The task is to find a crystal among 11 crystals of three elements whose formation energy is -1.5672 eV/atom. A deviation of 0.0900 eV/atom is allowed. We calculate one candidate after another with MACE-MPA-0 in MACE 0.3.16. The mean nearest-neighbour distance of each candidate was calculated earlier. The next table gives these values.

| candidate | structure | mean nearest-neighbour distance (Å) |
|---|---|---|
| ZnSiBi2 | P4/mmm | 3.141 |
| ZnCd3O4 | C2/m | 2.272 |
| Hf2N2O | C2/c | 2.081 |
| ZrSiO4 | I-4m2 | 1.846 |
| Fe3Co2Pt | P4/mmm | 2.533 |
| K2PtCl6 | Fm-3m | 2.620 |
| SnPbO3 | Amm2 | 2.125 |
| CoPtSi2 | Pmc2_1 | 2.302 |
| TiNbN2 | I4_1/amd | 2.122 |
| Mg3ZnS4 | P3m1 | 2.424 |
| Ni6Sn2P | P-62m | 2.340 |

Earlier results for crystals of three elements show a trend. Those with a larger mean nearest-neighbour distance mostly have a higher formation energy. We use this to choose the next candidate. Ni6Sn2P is calculated first. Its formation energy is -0.2655 eV/atom. We are above the target. Next is ZrSiO4, with a smaller mean nearest-neighbour distance of 1.846 Å. Its result is -2.9540 eV/atom. Draw a straight line through the last two points. It meets the target at a mean nearest-neighbour distance of about 2.101 Å. We take Hf2N2O, with 2.081 Å, which gives -2.2905 eV/atom. A linear estimate from the last two results points to a mean nearest-neighbour distance near 2.337 Å. The closest remaining candidate is CoPtSi2 (2.302 Å). The result is -0.6268 eV/atom. By a straight line through the last two results, we need a mean nearest-neighbour distance of about 2.177 Å. SnPbO3 has 2.125 Å, the nearest value left. Its result is -1.5302 eV/atom. This is the crystal we were looking for. The search stops here.